The aim here is to find the number of layers at which the band gap of WS2 (P6_3/mmc) reaches 1.64 eV, within 0.04 eV. The calculations use HSE06@PBE in GPAW. The crystal structures had been relaxed with r2SCAN+D3(BJ) before these calculations. The settings available for the runs were 1, 2, 3 and 4 layers, and no others.

We start at 2 layers, which gives 1.97 eV.

This is too high, but a single point does not show the direction, so we make a second run at 3 layers. The result is 1.75 eV.

That moved in the right direction, though not far enough. The next run is further on, at 4 layers, with 1.64 eV.

Since the result now agrees with the target within the tolerance, no further runs are needed.